Finding the biaxial strain in the (001) plane at which V2WO6 (P4_2/mnm) reaches a given volume per atom

At which biaxial strain in the (001) plane does the volume per atom of V2WO6 (P4_2/mnm) come to 10.04 Å³, within 0.01 Å³? This is found out here by a series of calculations with PBEsol, carried out in the unnamed code. The choice of settings is limited, since a run can be set up only at -2.4, -1.6, -0.8 and 0 %.

To begin with, a calculation is made at 0 %. It gives 10.24 Å³. So far the result is too high. It is known that stretching a crystal usually gives it more volume. Accordingly, -1.6 % is tried next, and 10.12 Å³ is obtained. From the last two runs, a straight line gives about -2.67 % for the target. The closest available setting, -2.4 %, is chosen, and 10.04 Å³ is found. This is within the tolerance, so the search is complete.